We look for a volume per atom of 13.399 Å³, within 0.600 Å³, among 13 crystals that contain aluminium. The volume per atom is calculated with r2SCAN in VASP 6.6.1, one candidate at a time. The mean atomic mass is already known for every candidate. Here it is:

```json
[
  {"candidate": "AlNi (P4/mmm)", "mean atomic mass (u)": 43},
  {"candidate": "Ti8Al4CN3 (P-3m1)", "mean atomic mass (u)": 34},
  {"candidate": "Al2SiO5 (Cmcm)", "mean atomic mass (u)": 20},
  {"candidate": "LaAlAu (P6_3/mmc)", "mean atomic mass (u)": 121},
  {"candidate": "GaAl3As4 (Pm)", "mean atomic mass (u)": 56},
  {"candidate": "Al3B5As8 (Pm)", "mean atomic mass (u)": 46},
  {"candidate": "Al5Ga3Au4 (P-43m)", "mean atomic mass (u)": 94},
  {"candidate": "AlGaInSb3 (P3m1)", "mean atomic mass (u)": 96},
  {"candidate": "Al2GaInP4 (Pm)", "mean atomic mass (u)": 45},
  {"candidate": "NaAlAgBS4 (I-4)", "mean atomic mass (u)": 37},
  {"candidate": "Al12CuIr3 (Pmm2)", "mean atomic mass (u)": 60},
  {"candidate": "Hf3AlN (Cmcm)", "mean atomic mass (u)": 115},
  {"candidate": "MnAlSbS (R3m)", "mean atomic mass (u)": 59}
]
```

Earlier results give us a rule of thumb for crystals that contain aluminium. When the mean atomic mass is higher, the volume per atom is mostly larger too. This guides which candidate we try.

We start with Al5Ga3Au4. The result is 18.203 Å³. That is too high. So next we pick a crystal with a lower mean atomic mass: Al12CuIr3, at 60 u. It gives 15.211 Å³. A linear estimate through the last two points gives a mean atomic mass of about 39 u. Among the remaining crystals, NaAlAgBS4 is nearest (37 u). We get 19.197 Å³. NaAlAgBS4 moved us away from the target. The mean atomic mass alone does not decide the result. The search continues. We are above the target. So we look for a lower mean atomic mass. Al2SiO5, at 20 u, gives 9.197 Å³. The linear estimate from the last two results is a mean atomic mass of about 27 u. Ti8Al4CN3, at 34 u, is the nearest one left. Its result is 13.288 Å³. It meets the target within the tolerance. We have found our crystal.